Here, r2SCAN calculations in VASP 6.6.1 locate the pressure that gives Si5C3 (Pm) a lattice parameter c of 6.7672 Å to within 0.0080 Å. Runs are possible at 0, 3, 6 and 12 GPa only.

The search begins at 0 GPa, which yields 6.9394 Å. The value so far is too high. Since pressure usually shortens the lattice parameters, the search moves to 6 GPa, which gives 6.8430 Å. A straight line through the two latest results meets the target near 10.7 GPa. The closest available setting is 12 GPa, which gives 6.7706 Å. With this result inside the tolerance, the search concludes after three runs.